The goal is a density of 5.11 g/cm³ for In3AsP2 (P3m1), within 0.01 g/cm³, by adjusting the biaxial strain in the (0001) plane. The runs below were done with r2SCAN in VASP 6.6.1. Runs can be set up at -1.5, -1, -0.5 and 0 %, but not at any setting other than these.

Starting at −1 %, the calculation gives 5.07 g/cm³. Here it helps to recall that stretching a crystal usually lowers its density. The value is currently too low, so the next run uses −1.5 % and gives 5.11 g/cm³. This result is close enough to 5.11 g/cm³, and the search ends after two runs.